Screening crystals that contain barium by volume per atom

Among 10 crystals that contain barium, which one has a volume per atom of 21.01 Å³, to within 0.40 Å³? Each candidate is calculated in turn with vdW-DF-cx, using SIESTA 5.4.2.

For every candidate, the mean atomic mass is already known and is given in the following table.

```
candidate	mean atomic mass (u)
BaSrHfTiO6 (F-43m)	54.7
BaHgAsF (P4/nmm)	108.0
Ba2ZrPbO6 (P4/mmm)	66.9
BaSrHf2O6 (P4/mmm)	67.8
BaCdAsF (P4/nmm)	85.9
BaZnAsF (P4/nmm)	74.2
BaHBr (P4/nmm)	72.7
BaInH3 (cubic perovskite)	51.0
BaPbBiSbS6 (Cm)	86.8
BaCuH3 (cubic perovskite)	40.8
```

For crystals that contain barium, previous calculations suggest that the mean atomic mass and the volume per atom tend to rise together. We choose the next candidate on that basis.

First, BaHgAsF is calculated, giving a volume per atom of 22.42 Å³.

The result is above the target, so we move to a crystal with a lower mean atomic mass. We choose BaPbBiSbS6 (86.8 u), which gives 26.75 Å³.

This result for BaPbBiSbS6 goes against the rule of thumb, moving away from the target. The mean atomic mass is evidently not the only factor, so the search goes on. Since the value is too high, we try Ba2ZrPbO6, whose mean atomic mass is lower at 66.9 u. The result is 15.39 Å³.

A linear estimate from the last two results suggests a mean atomic mass of about 76.7 u. Among those left, BaZnAsF is nearest, with 74.2 u. Its result is 20.99 Å³.

This is the crystal we were looking for, so the search stops here.